Problem: find the pressure for which the density of Ca3NCl3 (Pm-3m) is 2.696 g/cm³, within 0.009 g/cm³. Method: calculations with PBE+D3(BJ), carried out in VASP. Keep in mind that the crystal can be computed at 0, 0.5, 1 and 2 GPa only.

A first run is made at 0 GPa, and it gives 2.624 g/cm³.

The value so far is too low. Since pressure raises the density, the next setting to try is 0.5 GPa, which gives 2.647 g/cm³.

The linear estimate from the last two runs is about 1.57 GPa. The closest setting we can use is 2 GPa, and there the result is 2.713 g/cm³.

With the target somewhere between the results at 0.5 GPa and 2 GPa, the next setting is 1 GPa, lying between them. This gives 2.670 g/cm³.

No setting meets the target. The target of 2.696 g/cm³ falls between the results for 1 GPa and 2 GPa, two neighbouring settings, yet both miss it by more than the tolerance. The nearest result comes from 2 GPa, at 2.713 g/cm³, and a straight line between the two gives roughly 1.60 GPa.